Runs with r2SCAN in the unnamed plane-wave code search for the pressure that brings the volume per atom of AlIr (CsCl type) to 13.00 Å³, within 0.02 Å³. At 0, 2, 4, 6 and 8 GPa a run is possible, and at no other setting.

The first run, at 0 GPa, gives 13.40 Å³.

Current value: too high. It is known that pressure lowers the volume per atom. Accordingly, 4 GPa comes next and gives 13.20 Å³.

By a linear estimate, the target lies near 8.0 GPa. The next run uses the nearest setting, 8 GPa, and returns 13.01 Å³.

Here the search ends, since the result is within the tolerance.

Listed here in chronological order are all the runs just described.

```
pressure (GPa)  volume per atom (Å³)
0                              13.40
4                              13.20
8                              13.01
```